Find, with PBEsol in VASP, the share of Sb replaced by As that gives AlGaInSb3 (Imm2) a lattice parameter a of 4.09 Å within 0.02 Å. Only the settings 0, 33.3, 66.7, 83.3 and 100 % are available for runs.

At 0 %: 4.42 Å. With the extreme setting the value is too high, which leaves settings on one side only. 66.7 % comes next and gives 4.22 Å. Going on in the same direction, the run at 83.3 % gives 4.16 Å. Right direction, not far enough, so 100 % is next: 4.10 Å. This is within the tolerance of the target, so the search ends.

Here are the runs in the order they were carried out.

| share replaced (%) | a (Å) |
|---|---|
| 0 | 4.42 |
| 66.7 | 4.22 |
| 83.3 | 4.16 |
| 100 | 4.10 |